The task is to find, among 15 crystals that contain tin, one with a mean nearest-neighbour distance of 2.1386 Å to within 0.0300 Å. I run MACE-MPA-0 in MACE for one candidate after another. The candidates and their known mean atomic mass are as follows.

| candidate | structure | mean atomic mass (u) |
|---|---|---|
| SnPbTe2 | R-3m | 145 |
| SrSn2PbO6 | P4/mmm | 63 |
| SiGeSn2 | P-4m2 | 85 |
| Ti2SnPbO6 | Amm2 | 52 |
| Ge2SnC3 | P3m1 | 50 |
| Sn3N4 | Fd-3m | 59 |
| SrSnO3 | P3m1 | 51 |
| SiSn | Cm | 73 |
| Ge5Sn2Pb3 | C2 | 122 |
| WSnS4 | Imma | 72 |
| Mg2HfSnO6 | R3 | 44 |
| Hf3SnO8 | Cmmm | 65 |
| Cu2ZnSnSe4 | I-4 | 78 |
| Zn2Sn3O8 | C2/m | 47 |
| SrTiSnPbO6 | F-43m | 56 |

Earlier results for crystals that contain tin show that those with a higher mean atomic mass mostly have a larger mean nearest-neighbour distance. I use this to choose the next candidate. My first run is for SiGeSn2, and the result is 2.6141 Å. Above the target. A crystal with a lower mean atomic mass comes next, Zn2Sn3O8 with 47 u, giving 2.0580 Å. From the last two results, a linear estimate puts the target at a mean atomic mass of about 53 u. Among the remaining crystals, Ti2SnPbO6 is closest with 52 u. It gives 1.9574 Å. The result for Ti2SnPbO6 moved away from the target, against the rule of thumb, so the mean atomic mass is not all that counts. I continue the search. Since the value is too low, the next candidate is Hf3SnO8, whose mean atomic mass is higher (65 u). Result: 2.1966 Å. The straight line through the last two results crosses the target at a mean atomic mass near 62 u. The nearest candidate still open is SrSn2PbO6, with 63 u, and its result is 2.2215 Å. The rule of thumb fails for SrSn2PbO6: its result is further from the target. So the mean atomic mass does not settle it, and I keep searching. To bring the value down, we picked SrTiSnPbO6, with a lower mean atomic mass of 56 u, and obtained 2.1547 Å. The result lies within the tolerance, so this crystal is the one sought.